Among 9 crystals of space group P-3m1 that contain germanium I want to find one with a volume per atom of 22.062 Å³, within 0.200 Å³. The volume per atom is computed with PBE in Quantum ESPRESSO 7.5 for one candidate after another. What I have to start with is the mean atomic mass of each candidate, listed below.

```
candidate  mean atomic mass (u)
GeSn2S3                      68
LaAl2Ge2                     68
GePb2Se3                    121
GeSn2Te3                    115
Au2Ge2Se5                   104
SiGe                         50
GeSn2Se3                     91
Ge2PbSe3                     98
Au2Ge2S5                     78
```

Earlier results for crystals of space group P-3m1 that contain germanium show that those with a higher mean atomic mass mostly have a larger volume per atom. I use this to guide my choice. My first choice is LaAl2Ge2, with a result of 22.793 Å³. That is too high, so I turn to a crystal with a lower mean atomic mass: SiGe, at 50 u. It gives 21.959 Å³. That meets the target 22.062 Å³ within the tolerance, so the search ends with this crystal.